Among 8 films that contain nitrogen, the crystal with an ionisation energy of 5.213 eV, within 0.060 eV, was searched for by calculating candidates individually with vdW-DF2 in SIESTA. Structural relaxation had been performed separately, using PBE, before the properties were calculated. Earlier calculations provide the band gap of each candidate. These are collected in the following table.

| candidate | crystal structure | film | band gap (eV) |
|---|---|---|---|
| MgSnN2(11-20) | P3m1 | 8.6 Å | 0.242 |
| B2PN(11-20) | R3m | 5.8 Å | 1.372 |
| Sc5GaN6(100) | C2/m | 6.8 Å | 0.780 |
| ZnGeN2(11-20) | R3m | 6.4 Å | 0.698 |
| BN(10-10) | wurtzite | 8.8 Å | 4.005 |
| Ga2PN(11-20) | P3m1 | 7.1 Å | 1.006 |
| MgSiN2(010) | Pna2_1 | 16.2 Å | 3.069 |
| ScInN2(010) | C2/m | 6.5 Å | 0.359 |

The selection relied on a trend seen in earlier results for films that contain nitrogen, in which a larger band gap usually accompanies a higher ionisation energy.

1. The initial candidate was ZnGeN2(11-20), whose ionisation energy came out at 5.933 eV.
2. Since the value was too high, MgSnN2(11-20) was calculated next, its band gap of 0.242 eV being smaller. The result was 5.252 eV.

As the value lies within the tolerance, this is the crystal sought, found after two runs.